## The volume per atom of ZnCu2GeSe4 (I-42m) as a function of biaxial strain in the (100) plane, and where it hits the target

Target: a volume per atom of 21.74 Å³ for ZnCu2GeSe4 (I-42m), with a tolerance of 0.02 Å³. The setting to vary is the biaxial strain in the (100) plane, and the calculations use OFR2 in VASP. The settings available for the runs are -1, 0, +1 and +2 %, and no others.

We start at 0 % and get 21.43 Å³.

So far the result is too low. We know that stretching a crystal usually gives it more volume, so the next run uses +2 %. It gives 21.74 Å³.

That result is close enough to the target of 21.74 Å³, and we stop after two runs.